Cs2AgBiCl6 (Fm-3m): pressure required for a target density

The question is at which pressure the density of Cs2AgBiCl6 (Fm-3m) reaches 4.49 g/cm³, within 0.02 g/cm³. Calculations with PBEsol in GPAW answer it. Calculations are available only at 0, 1, 2 and 4 GPa.

Starting at 0 GPa, the result is 4.35 g/cm³.
It is known that pressure raises the density. As the current value is too low, the next run uses 1 GPa and gives 4.49 g/cm³.
This lies within the tolerance, and the search ends after two runs.